### Selecting from crystals that contain germanium by their minimum direct gaps

Which of 16 crystals that contain germanium has a minimum direct gap of 1.9 eV, within 0.1 eV? To find out, the minimum direct gap is calculated with WC in Quantum ESPRESSO for one candidate at a time. Before these calculations, all structures were relaxed with PBEsol.

Each candidate's mean atomic mass is known beforehand and appears in the table below.

| candidate | structure | mean atomic mass (u) |
|---|---|---|
| Ge2SiN4 | R3m | 33 |
| Cs2GePbCl6 | Fm-3m | 76 |
| SiGeSn2O8 | Cmmm | 39 |
| GeO2 | P3_221 | 35 |
| LiGeBO4 | I-4 | 22 |
| Si11Ge3 | Imm2 | 38 |
| SiGe | wurtzite | 50 |
| Si4GeC5 | I-4m2 | 25 |
| HfSi2GeO8 | I-4m2 | 36 |
| Al2GeSnO6 | R3 | 34 |
| Ge2PbC3 | P3m1 | 65 |
| SiGe | zinc blende | 50 |
| MgGeO3 | R-3 | 29 |
| Mg2SiGeO6 | Cc | 25 |
| SiGeO4 | P-42_1m | 27 |
| SiGe | Pm | 50 |

Earlier results for crystals that contain germanium show that those with a higher mean atomic mass mostly have a smaller minimum direct gap. This trend guides the choice of candidates. The search starts with LiGeBO4. Its minimum direct gap is 5.0 eV. Being too high, the value points to a higher mean atomic mass. Accordingly, SiGe (wurtzite) (50 u) is calculated next, giving 0.4 eV. A straight line through the last two results puts the target at a mean atomic mass of about 41 u. Of the crystals left, SiGeSn2O8 comes nearest, at 39 u, and gives 1.4 eV. A linear estimate from the two latest results places the target near a mean atomic mass of 34 u. Among the remaining candidates, Al2GeSnO6 (34 u) is closest, and its result is 1.9 eV. This crystal is the one sought, and the search ends after four runs.